Target: a volume per atom of 15.71 Å³ for W (bcc), within 0.01 Å³, to be reached by adjusting the strain along [001] under uniaxial stress. Runs use r2SCAN in the unnamed code. The settings open to us are limited to -3, -2, -1 and 0 %.

The first run, at 0 %, gives 15.90 Å³. Stretching a crystal usually gives it more volume. With the current value too high, that points to -1 %, which gives 15.84 Å³. By a straight line through the last two points, the target lies at about -3.2 %. The run at -3 %, the closest setting available, gives 15.71 Å³. That meets the target of 15.71 Å³: -3 % gives 15.71 Å³.